Tuning the density of NaLaTi2O6 (P4/mmm) by pressure

Question: at which pressure does the density of NaLaTi2O6 (P4/mmm) come to 5.14 g/cm³, within 0.01 g/cm³? I answer it with PBEsol calculations in Quantum ESPRESSO 7.5. I have no settings other than 0, 2.5, 5, 7.5 and 10 GPa to work with.

I begin with 0 GPa and get 5.08 g/cm³. Current result: too low. Because pressure raises the density, the next setting is 2.5 GPa. It gives 5.14 g/cm³. This is close enough to 5.14 g/cm³. The search ends after two runs.